Among 10 crystals that contain scandium, the aim was to find one with an effective electron mass of 0.218 mₑ, within 0.030 mₑ. Each candidate was calculated separately with rSCAN in VASP. For the geometry, structures that had previously been relaxed with PBE were used. The table below lists the band gap of each candidate, taken from earlier calculations.

```
candidate          band gap (eV)
LaScO3 (P3m1)               3.87
YSc2In2N5 (R3m)             1.15
ScAl3O6 (Pm)                3.48
ScBiO3 (P3m1)               1.67
GdScO3 (P3m1)               3.84
YScInN3 (Cmmm)              0.85
ScInN2 (P-3m1)              1.11
Sc2GaInO6 (P-6m2)           2.71
Sc2AlGaO6 (Cm)              3.32
Sc3Al2InN6 (P4mm)           0.83
```

Earlier results for crystals that contain scandium showed that those with a larger band gap mostly had a larger effective electron mass, and this was used to guide the choice of candidates.

1. The first candidate was LaScO3, with a calculated effective electron mass of 1.016 mₑ.
2. The value was too high. The next candidate therefore had a smaller band gap: YScInN3, with 0.85 eV, which gave 0.141 mₑ.
3. A straight line through the last two results put the target at a band gap of about 1.12 eV. Of the remaining candidates, ScInN2 came closest, with 1.11 eV, and it gave 0.423 mₑ.

In total, three runs were made. Judging from the results and the rule used for the search, the band gap of the wanted crystal was expected to lie between 0.85 eV and 1.11 eV. None of the remaining candidates had a band gap in this range, so the search ended there. The closest value had been 0.141 mₑ, obtained for YScInN3.